The question: which of 14 crystals that contain tantalum has a density of states near the Fermi level of 0.844 states/eV per atom, within 0.020 states/eV per atom? We calculate the density of states near the Fermi level with PBEsol in VASP 6.6.1, one candidate at a time.

The table lists the mean nearest-neighbour distance of each candidate, as known from earlier calculations.

\begin{tabular}{lr}
\hline
candidate & mean nearest-neighbour distance (Å) \\
\hline
Ta2Nb2VN5 (P-6m2) & 2.178 \\
TaNbCN (R-3m) & 2.184 \\
Hf2TaC (Imm2) & 2.287 \\
TiTaVSi3 (Imm2) & 2.464 \\
Ta3W2 (I4/mmm) & 2.768 \\
TaVCo2 (P4/mmm) & 2.473 \\
SrTaZnO4 (I4mm) & 2.003 \\
Ta4C3 (R-3m) & 2.183 \\
TaNbMoC3 (I4mm) & 2.180 \\
Ta3CoPd2Ge3 (Amm2) & 2.475 \\
Ta2CrSi6 (C222) & 2.501 \\
LiTaNCl (P-6m2) & 2.298 \\
LiTa2InN4 (I-4m2) & 2.176 \\
Hf2Ta3C5 (R-3m) & 2.240 \\
\hline
\end{tabular}

Earlier results give a guide for crystals that contain tantalum: when the mean nearest-neighbour distance is larger, the density of states near the Fermi level is mostly higher as well. First up is Hf2TaC, with a density of states near the Fermi level of 0.738 states/eV per atom. Too low, so we move to a larger mean nearest-neighbour distance and try LiTaNCl (2.298 Å), which gives 0.525 states/eV per atom. Contrary to the tendency, the result for LiTaNCl moves away from the target. Other factors besides the mean nearest-neighbour distance matter, and we go on. Since the result is below the target, we pick Ta3CoPd2Ge3, with a larger mean nearest-neighbour distance of 2.475 Å. Result: 0.733 states/eV per atom. A linear estimate from the last two results points to a mean nearest-neighbour distance of roughly 2.569 Å. The closest remaining candidate is Ta2CrSi6, at 2.501 Å, which gives 0.396 states/eV per atom. This goes against the rule of thumb: Ta2CrSi6 takes us further from the target. The mean nearest-neighbour distance is only part of the story, so we keep looking. Since the result is below the target, we pick Ta3W2, with a larger mean nearest-neighbour distance of 2.768 Å. Result: 0.854 states/eV per atom. That matches 0.844 states/eV per atom within the tolerance, so this crystal is our answer.